# A target band gap among crystals of four elements

This record follows a search through 9 crystals of four elements for a band gap of 1.130 eV, within 0.200 eV. Each candidate is calculated in turn with HSE06@PBE, using GPAW 26.7.0. The atomic positions and cell shapes were taken from a prior relaxation with PBE.

The following table lists the known mean atomic mass of each candidate.

| candidate | mean atomic mass (u) |
|---|---|
| Sr3MgPtO6 (R-3c) | 53 |
| Al3GaIn2As6 (Cm) | 69 |
| Al6Sb2As3P (Cm) | 55 |
| Zn2CdHgS4 (P-42m) | 72 |
| BaSrIn2O5 (Cm) | 59 |
| KLiPdBr4 (Pmmm) | 67 |
| ZnCdPb3Se5 (Cm) | 119 |
| CaZrAl2O6 (R32) | 28 |
| Sr2ZrHfO6 (P4/m) | 54 |

In earlier results for crystals of four elements, the band gap was mostly smaller when the mean atomic mass was higher. The next candidate is chosen with this in mind. First we calculate BaSrIn2O5, which gives 2.146 eV. Since the result exceeds the target, the next choice is Zn2CdHgS4, whose mean atomic mass of 72 u is higher. It yields 1.880 eV. From a linear estimate based on the last two results, the target should lie at a mean atomic mass of roughly 109 u. We take ZnCdPb3Se5, whose mean atomic mass of 119 u is nearest, and get 1.014 eV. That matches the target of 1.130 eV, so this crystal is the one sought.